Target volume per atom among crystals that contain yttrium

Among 14 crystals that contain yttrium, one with a volume per atom of 27.743 Å³, within 0.800 Å³, was sought. Each candidate was calculated in turn with PBE in the unnamed plane-wave code.

Each candidate's mean atomic mass, known beforehand, is given in the table below.

| candidate | structure | mean atomic mass (u) |
|---|---|---|
| LiY2Si2 | P4/mbm | 48 |
| YGaIn2O6 | P-6m2 | 48 |
| Y6ZnAg | P-6m2 | 88 |
| YTiSi | P4/nmm | 55 |
| Y3GaN4 | P-43m | 49 |
| YVO3 | Pnma | 38 |
| LuYIn2 | Heusler | 123 |
| LaY | R3m | 114 |
| LiY6Sc | P-6m2 | 73 |
| La2YScO6 | Pm | 51 |
| LaY4As5 | R-3m | 87 |
| YS | rock salt | 60 |
| YScAl2O6 | I-42m | 28 |
| Y2Sc3AlIn2N8 | Pmm2 | 43 |

The choice was guided by earlier results for crystals that contain yttrium, in which a higher mean atomic mass mostly went with a larger volume per atom. The first candidate was YTiSi, with a volume per atom of 20.614 Å³. The value was below the target. A higher mean atomic mass was needed, and LaY4As5, at 87 u, gave 25.664 Å³. The result was too low. Next came LaY, with a higher mean atomic mass of 114 u, which gave 34.749 Å³. A linear estimate from the last two results pointed to a mean atomic mass of about 93 u. The nearest remaining candidate was Y6ZnAg (88 u), which gave 27.465 Å³. That result was within the tolerance, and the search among the crystals ended with this one.